Which of 13 crystals that contain lithium has a minimum direct gap of 3.703 eV, within 0.100 eV? To answer this, the candidates are calculated one at a time with PBEsol+D3(BJ) in SIESTA 5.4.2.

The following table gives the mean atomic mass of every candidate. This property is known in advance.

| candidate | mean atomic mass (u) |
|---|---|
| LiCuS (half-Heusler) | 34.2 |
| LiBiBr2Cl2 (Cmmm) | 74.4 |
| LiC (Immm) | 9.5 |
| LiZnAs (half-Heusler) | 49.1 |
| Li2Se (antifluorite) | 31.0 |
| Li2O (antifluorite) | 10.0 |
| Li2O (rutile) | 10.0 |
| Li2CdSnS4 (I-42m) | 46.7 |
| Rb2LiBiCl6 (P4/mmm) | 60.0 |
| Cs2LiBiCl6 (P4/mmm) | 69.4 |
| Li3SbO4 (P-43m) | 25.8 |
| Li2S (antifluorite) | 15.3 |
| Li2S (rutile) | 15.3 |

Among crystals that contain lithium, the mean atomic mass and the minimum direct gap mostly move in opposite directions. So a higher mean atomic mass points to a smaller minimum direct gap. This guides the next choice.

The first candidate is Li2S (antifluorite). Its minimum direct gap comes out as 4.439 eV. This is too high. So the next candidate should have a higher mean atomic mass. It is Li2Se, with a mean atomic mass of 31.0 u. It gives 3.617 eV. So this crystal meets the target of 3.703 eV. The search stops.